Finding the crystal among films with (001) faces with the wanted electron affinity

The task is to pick out, from 12 films with (001) faces, one with an electron affinity of 2.44 eV within 0.10 eV. The candidates are calculated singly with HSE06@PBE in GPAW 26.7.0. All geometries come from an earlier relaxation with r2SCAN. From previous calculations we know the band gap for every candidate. Here they are:

```
candidate     crystal structure    film  band gap (eV)
NaH(001)              rock salt   7.2 Å            4.1
AlAs(001)                  Pa-3  10.4 Å            1.9
YN(001)               rock salt   7.3 Å            1.5
LuAgSe2(001)         P2_12_12_1   6.7 Å            3.4
InCl(001)                  Cmcm   6.7 Å            2.7
BaO2(001)                I4/mmm  13.5 Å            4.1
MgInBr3(001)               Pnma  15.1 Å            2.6
NaBF4(001)                 Cmcm  10.4 Å           10.0
NaSbO2(001)                C2/c   8.7 Å            2.9
Cs3HF2(001)                Immm   6.4 Å            3.6
MgGeO3(001)                Pnma   7.4 Å            3.5
PbSe(001)             rock salt  12.4 Å            1.4
```

Earlier results for films with (001) faces show that those with a larger band gap mostly have a smaller electron affinity. We use this to guide the choice.

The search opens with Cs3HF2(001). Its electron affinity is 0.65 eV. To bring the value up to the target, we chose a crystal with a smaller band gap, namely YN(001) at 1.5 eV. The result is 2.40 eV. That matches the target of 2.44 eV, so this crystal is our answer and the search is done.